Our aim is a band gap of 2.49 eV for ZnS (zinc blende), within 0.01 eV, by choosing the biaxial strain in the plane normal to [001]. We find the right setting through r2SCAN calculations done with the unnamed code. The settings open to us are limited to 0, +0.5, +1, +1.5, +2, +2.5 and +3 %, so only these can be considered.

We begin at 0 %, which gives 2.70 eV. Too high at the first, end-of-range setting. That leaves settings on one side only. The next, +0.5 %, gives 2.66 eV. A linear estimate from the last two runs points to about +2.62 %. The nearest setting we can use is +2.5 %, and it gives 2.49 eV. That lies close enough to the target of 2.49 eV, and the search is complete after three runs.